For CaCu5 (P6/mmm), a density of 6.607 g/cm³ is wanted, with a tolerance of 0.005 g/cm³. The biaxial strain in the (0001) plane is changed from run to run, and the density is calculated each time with r2SCAN in GPAW. For this question, the settings at which runs can be carried out are 0, +0.5, +1 and +1.5 %, and no others.

The first run is made at +1 %, and a value of 6.574 g/cm³ is obtained. So far the result is too low. It is known that stretching a crystal usually lowers its density. Accordingly, 0 % is tried next, and 6.640 g/cm³ is obtained. From the last two runs, a straight line gives about +0.50 % for the target. The closest available setting, +0.5 %, is chosen, and 6.608 g/cm³ is found. The result is close enough to the target, 6.607 g/cm³, and no further runs are needed. In total, three runs were made.

The runs are collected in the following table in the order in which they were carried out.

\begin{tabular}{lr}
\hline
strain (\%) & density (g/cm³) \\
\hline
1 & 6.574 \\
0 & 6.640 \\
0.5 & 6.608 \\
\hline
\end{tabular}